To find which of 11 films with (11-20) faces reaches a surface energy of 0.510 J/m², to within 0.060 J/m², the candidates go through PET-OMat-S calculations in UPET one at a time.

The table shows the mean nearest-neighbour distance for every candidate, taken from earlier calculations.

| candidate | crystal structure | film | mean nearest-neighbour distance (Å) |
|---|---|---|---|
| NbMoN2(11-20) | P-6m2 | 5.9 Å | 2.06 |
| Si6GeC(11-20) | R3m | 3.7 Å | 2.12 |
| NaSnP(11-20) | P6_3mc | 3.9 Å | 2.59 |
| Y3In2N5(11-20) | R-3m | 6.9 Å | 2.22 |
| VN(11-20) | WC type | 4.1 Å | 1.96 |
| Al4GaSb2As3(11-20) | R3m | 6.2 Å | 2.51 |
| AlCuAg2(11-20) | P3m1 | 4.2 Å | 2.58 |
| Zn4CdSe5(11-20) | R3m | 8.1 Å | 2.46 |
| AlInS3(11-20) | R3c | 12.7 Å | 2.37 |
| Al3SbAs2(11-20) | P3m1 | 10.3 Å | 2.50 |
| CdHgSeS(11-20) | R3m | 4.2 Å | 2.53 |

A pattern from earlier results for films with (11-20) faces helps here: those whose mean nearest-neighbour distance is larger mostly have a surface energy that is lower.

For VN(11-20), the first candidate, the result is 3.094 J/m².

The result lies above the target. We move to a crystal with a larger mean nearest-neighbour distance, NaSnP(11-20) (2.59 Å), and get 0.434 J/m².

A straight-line estimate from the last two runs calls for a mean nearest-neighbour distance of around 2.57 Å. Next comes AlCuAg2(11-20), the nearest remaining candidate at 2.58 Å, which gives 1.063 J/m².

NaSnP(11-20) gave the closest result, 0.434 J/m², but it does not settle the question. The runs so far and the rule guiding the search suggest that the crystal in question would have a mean nearest-neighbour distance from 2.58 Å to 2.59 Å. No untried candidate falls within those bounds, so the search ends here without a hit.